Selecting from crystals of space group I-42d a crystal with a required minimum optical phonon frequency

The question in this section is which of 11 crystals of space group I-42d has a minimum optical phonon frequency of 34 cm⁻¹, to within 7 cm⁻¹. The minimum optical phonon frequency was calculated one candidate at a time with MACE-MPA-0 in MACE. Below is a table of the candidates with their mean atomic mass, which is already known.

\begin{tabular}{lr}
\hline
candidate & mean atomic mass (u) \\
\hline
TiZnN2 & 35.32 \\
InCuSe2 & 84.08 \\
CdSnP2 & 73.27 \\
BeCuO2 & 26.14 \\
HfSe2 & 112.14 \\
MgGeN2 & 31.24 \\
InAgSe2 & 95.16 \\
B2SeC & 28.15 \\
Y2AsPO8 & 34.31 \\
Mg2GeO4 & 26.46 \\
CaBeO2 & 20.27 \\
\hline
\end{tabular}

Earlier results for crystals of space group I-42d show that those with a higher mean atomic mass mostly have a lower minimum optical phonon frequency, and this was used to guide the choice of candidates.

First, BeCuO2 was calculated, and the result is 66 cm⁻¹. As this is too high, a crystal with a higher mean atomic mass was needed, and TiZnN2, at 35.32 u, gives 140 cm⁻¹. Contrary to the rule of thumb, TiZnN2 is further from the target, so other factors besides the mean atomic mass must play a part. The search continues. Since the result is too high, I moved to InAgSe2, whose mean atomic mass is higher at 95.16 u, and this gives 28 cm⁻¹. The result is within the tolerance of the target, which means this is the crystal being looked for. The search took three runs.